For Ca4Bi2O (I4/mmm) we seek the strain along [001] under uniaxial stress that brings its band gap to 2.042 eV, allowing a tolerance of 0.010 eV. The calculations are run with PBE0@PBE in GPAW. The crystal structures had been relaxed beforehand with PBEsol. Runs are available at -3, -1.5, 0, +1.5 and +3 % only, so the answer must be sought among these settings.

A first calculation at +1.5 % yields 2.281 eV. The value is above the target. One run alone does not show the direction to move in, so we try 0 % next and obtain 2.247 eV. The direction was correct but the distance too small, so -1.5 % comes next, giving 2.145 eV. From a linear estimate, about -3.0 % should hit the target. The closest available setting is -3 %, and its result is 2.040 eV. We are within the tolerance, so the search is complete.